Which of 14 crystals of space group Pmmm that contain platinum has a net spin moment per atom of 0.85 μB, to within 0.04 μB? The net spin moment per atom is obtained candidate by candidate from PBEsol calculations in Quantum ESPRESSO 7.5.

The density of states near the Fermi level of every candidate is known from earlier calculations and is given in the following table.

| candidate | DOS within 0.2 eV of the Fermi level (states/eV per atom) |
|---|---|
| MnNi5PdPt | 1.44 |
| FePd2Pt | 0.94 |
| Fe3Ni3Pt2 | 0.68 |
| CoCu2Pt | 1.08 |
| Fe2Co3Ni2Pt | 0.76 |
| FeNiPdPt | 0.82 |
| Fe2Ni3Pt3 | 0.83 |
| CoNiCuPt | 1.37 |
| Ni3Pt | 1.55 |
| Fe2CoNi2Pt3 | 0.61 |
| FeNi2Pt | 1.03 |
| MnFe3Pd2Pt2 | 1.09 |
| Mn2Ni5Pt | 1.05 |
| Co2NiPt | 1.09 |

Among crystals of space group Pmmm that contain platinum, a higher density of states near the Fermi level has in earlier results mostly gone together with a smaller net spin moment per atom, and the selection follows this relation.

The first candidate is Fe2Ni3Pt3, with a net spin moment per atom of 1.20 μB. This is too high, so a crystal with a higher density of states near the Fermi level is taken next: MnFe3Pd2Pt2, whose density of states near the Fermi level is 1.09 states/eV per atom. It gives 1.69 μB. Contrary to the guide, the result for MnFe3Pd2Pt2 lies further from the target. The density of states near the Fermi level alone does not decide the outcome, so the search proceeds. Since the result is too high, Ni3Pt is chosen next for its higher density of states near the Fermi level (1.55 states/eV per atom). Its calculation yields 0.58 μB. By a linear estimate, the target corresponds to a density of states near the Fermi level of about 1.44 states/eV per atom. MnNi5PdPt, whose density of states near the Fermi level of 1.44 states/eV per atom is nearest among the remaining candidates, yields 0.87 μB. This crystal thus meets the target of 0.85 μB within the tolerance and ends the search after four runs.